Candidates are 11 crystals of space group R-3m. Want elastic constant C33 at 376.46 GPa, within 10.00 GPa. MACE-MPA-0 in MACE, one at a time.

Mean nearest-neighbour distance of the candidates, from earlier calculations:

```
candidate   mean nearest-neighbour distance (Å)
TiSnN2                                    2.250
Mg6CdO7                                   2.145
Pb2SO                                     2.755
Hf5B4C                                    2.395
ZnNiSe2                                   2.553
Zr2TiNb2N5                                2.223
CuMo                                      2.676
MnFeCo3Ni3                                2.518
Cu3Au3Sn2                                 2.754
In4AuPt                                   2.805
Zr2TiMo2N5                                2.213
```

We pick using a trend seen before in crystals of space group R-3m. Those with a larger mean nearest-neighbour distance mostly have a lower elastic constant C33. The trend is not assumed beyond crystals of space group R-3m.

First calculation, In4AuPt: 102.52 GPa. This is below the target, so a crystal with a smaller mean nearest-neighbour distance is next: Zr2TiNb2N5, with 2.223 Å. It gives 371.87 GPa. This is the one. We stop here.